Finding the biaxial strain in the (001) plane that gives In5AsP4 (I-4m2) a chosen mean nearest-neighbour distance

What biaxial strain in the (001) plane gives In5AsP4 (I-4m2) a mean nearest-neighbour distance of 2.578 Å, within 0.001 Å? PBE+D4 calculations in CP2K provide the answer. Calculations are available only at -1.5, -0.75, 0, +0.75 and +1.5 %.

The search starts at 0 %, which gives 2.572 Å.

The value so far is too low. Since stretching a crystal usually moves its atoms apart, the next setting is +0.75 %, which gives 2.578 Å. The search therefore ends, since the result is within the tolerance.